This section traces a search for the share of Zn replaced by Mg at which the band gap of Zn4CdO5 (Cm) equals 1.90 eV, within 0.08 eV, based on PBE+D4 calculations performed in VASP 6.6.1. Structural relaxation had been carried out beforehand with PBE, and these structures were used without change. It should be kept in mind that the calculations were restricted to 0, 25, 50, 75 and 100 %.

A first calculation at 75 % gives a value of 1.56 eV. That falls short of the target. To learn which way the value moves, a second run is made at 50 %, yielding 1.13 eV. A straight line through the last two runs reaches the target at about 95 %. The nearest available setting is 100 %, which gives 1.87 eV. The value falls within the tolerance, and the search stops here, having used three runs.

Taken together, the runs described above are shown in the table that follows, in the order they were completed.

```
share replaced (%)  band gap (eV)
75                           1.56
50                           1.13
100                          1.87
```